We look for a band gap of 1.6 eV, within 0.3 eV, among 10 crystals of space group I-4, calculating one candidate at a time with PBE+D3(BJ) in CP2K. Before these calculations, the structures had been relaxed with a different method, PBEsol. Here are the candidates with their known mean atomic mass:

| candidate | mean atomic mass (u) |
|---|---|
| Zn4SiSnO8 | 38 |
| Li2GePbS4 | 53 |
| Ga4InAs5 | 77 |
| Cd4HgTe5 | 129 |
| BAsO4 | 25 |
| BPO4 | 18 |
| Si4SnC5 | 29 |
| Zn2CdHgTe4 | 119 |
| BNO4 | 15 |
| Cu4SiSnO8 | 38 |

We can use a trend from earlier results: in crystals of space group I-4, a higher mean atomic mass usually comes with a smaller band gap. We start with Cu4SiSnO8. Its band gap comes out as 0.0 eV. This lies below the target. A crystal with a lower mean atomic mass comes next, namely BNO4 (15 u), and the result is 6.5 eV. The last two results give a linear estimate of about 32 u for the mean atomic mass. Of the remaining crystals, Si4SnC5, at 29 u, is nearest, and it gives 1.8 eV. This crystal meets the target within the tolerance, and the search ends after three runs.